# Tuning the bulk modulus of BN (P-6m2) by changing the share of B replaced by Ga

Using r2SCAN+rVV10 in VASP 6.6.1, we will search for the share of B replaced by Ga at which the bulk modulus of BN (P-6m2) comes to 138.97 GPa, allowing a deviation of 2.00 GPa. For this question, the allowed settings are 0, 16.7, 83.3 and 100 %. A run at any other setting is not possible.

As a first run, we take 83.3 %. This gives 111.02 GPa. This value is below the target, and one point alone does not show the direction to move. A second run at 16.7 % gives 139.06 GPa.

We are now within the tolerance, which ends the search after two runs. An interpolation between the runs suggests that exactly 138.97 GPa lies at about 16.9 %.